Out of 8 crystals that contain cadmium, we want the one with a formation energy of -1.495 eV/atom, give or take 0.050 eV/atom. Each candidate gets its own rev-vdW-DF2 run in VASP.

Each candidate has a known volume per atom from earlier calculations. They are listed below.

| candidate | volume per atom (Å³) |
|---|---|
| Cd2TeSe (P4mm) | 25.72 |
| CdGe2Cl6 (P-3m1) | 25.38 |
| CdSe (zinc blende) | 29.12 |
| CdSnTeS (Pmn2_1) | 30.73 |
| CdSn3O4 (Cm) | 16.52 |
| CdGe2Br6 (P-3m1) | 29.41 |
| CdSnF4 (R-3m) | 14.93 |
| CdGe2I6 (P-3m1) | 35.91 |

Here is a useful trend. Among crystals that contain cadmium, when the volume per atom is larger, the formation energy is mostly higher too. Earlier results show this. We follow it.

Let's begin with Cd2TeSe. We get -0.349 eV/atom. Above target. Next is CdSnF4, whose volume per atom is smaller, at 14.93 Å³. We get -2.292 eV/atom. From the last two points, a straight line gives a volume per atom of roughly 19.36 Å³. CdSn3O4 is closest among the rest, at 16.52 Å³. We get -1.254 eV/atom. Here is where the search stands after three runs. Going by the results and the rule that guided us, the crystal we want should have a volume per atom between 14.93 Å³ and 16.52 Å³. No candidate left to try sits in that window. The closest result was for CdSn3O4, with -1.254 eV/atom.